The target is a mean nearest-neighbour distance of 2.3117 Å for Li2S (P6_3/mmc), within 0.0004 Å. The setting to vary is the thickness of a film with (11-20) faces. Each run uses PBEsol in GPAW 26.7.0. Only the following settings can be computed: 3.9, 5.8, 7.8 and 9.7 Å.

A run at 3.9 Å comes first. It returns 2.3438 Å.

An extreme setting was tried first. The value there is too high. Only one direction is left open. Setting 5.8 Å is run next. It yields 2.3142 Å.

Right direction, too small a step. The next run goes further, to 7.8 Å. It returns 2.3118 Å.

That lies within the tolerance. The search took three runs.